Here we search for the pressure at which the lattice parameter a of ZrSnPb2O6 (R3m) equals 5.7696 Å to within 0.0060 Å, using PET-OMAD-S in UPET 0.3.1. Calculations are only available at the following settings: 0, 2.5, 5 and 7.5 GPa.

At 0 GPa, the first run gives 5.8124 Å. The value so far is too high. Since pressure usually shortens the lattice parameters, the next setting to try is 2.5 GPa, which gave 5.7817 Å. The direction was right, the distance too short. A run further along at 5 GPa gives 5.7540 Å. The target of 5.7696 Å lies between the results for 2.5 GPa and 5 GPa, which are neighbouring settings, but neither is within the tolerance. The closer one is 2.5 GPa, with 5.7817 Å. A straight line between the two results reaches the target at about 3.6 GPa.